### Locating the strain along [100] under uniaxial stress that yields the required mean nearest-neighbour distance in Ga3P2N (Cc)

To find the strain along [100] under uniaxial stress giving Ga3P2N (Cc) a mean nearest-neighbour distance of 2.1005 Å (tolerance 0.0007 Å), a series of PBEsol calculations was carried out in VASP. Calculations are available only at 0, +1, +2 and +3 %.

The first run, at 0 %, gives 2.0955 Å. At this stage the result is too low. It is known that stretching a crystal usually moves its atoms apart, so the search moved to +1 %, which gave 2.0990 Å. The change was in the right direction but insufficient. At +3 %, further along, the result is 2.1056 Å. Between +1 % and +3 % the value must pass the target. At +2 %, in between, the result is 2.1026 Å. The search stops here with no setting inside the tolerance. Between the neighbouring settings +1 % and +2 % the result passes 2.1005 Å, and a straight line through the two results reaches it at roughly +1.4 %. The closest actual result is that of +1 %, 2.0990 Å.